This search seeks the biaxial strain in the (001) plane for which the volume per atom of Al2Cu (antifluorite) equals 15.385 Å³ within 0.050 Å³. All runs are EAM calculations in LAMMPS 22 Jul 2025. Only the settings -3, -1.5, 0, +1.5 and +3 % are available for calculation.

A first calculation at 0 % gives 15.172 Å³.

The last result was too low. The relevant physical fact is that stretching a crystal usually gives it more volume. Accordingly, +3 % was chosen next. This run gave 15.649 Å³.

From a straight line through the last two results, the target lies at about +1.3 %. The next run is at +1.5 % and gives 15.416 Å³.

This result matches the target of 15.385 Å³ within the tolerance. The search ends here, after three runs.